I wanted to know at which biaxial strain in the (0001) plane the volume per atom of YB2 (P6/mmm) reaches 11.86 Å³, within 0.04 Å³. I answered this with calculations using PET-MAD-S 1.6 in UPET 0.3.1. I can only run the calculation at the following settings: -2, -1, 0, +1 and +2 %.

A first calculation at +1 % gives 12.44 Å³.

So far the value is too high. Since stretching a crystal usually gives it more volume, I moved to 0 %, which gives 12.24 Å³.

A straight line through the last two runs reaches the target at about -1.9 %. The nearest setting available is -2 %, which gives 11.84 Å³.

That result lies close enough to the target of 11.86 Å³, and the search stops after three runs.